In this section, the biaxial strain in the (100) plane was sought at which the volume per atom of Al2Ga4As5P (Cm) reached 22.865 Å³ to within 0.080 Å³. The runs were made with PBEsol in VASP 6.6.1. No settings other than -1.5, 0, +1.5 and +3 % could be used for the runs.

The first run, at 0 %, gave 22.326 Å³.

The current result was too low. As stretching a crystal usually gives it more volume, the setting was moved to +1.5 %, where the value came out at 22.837 Å³.

With this value inside the tolerance, the search was complete after two runs.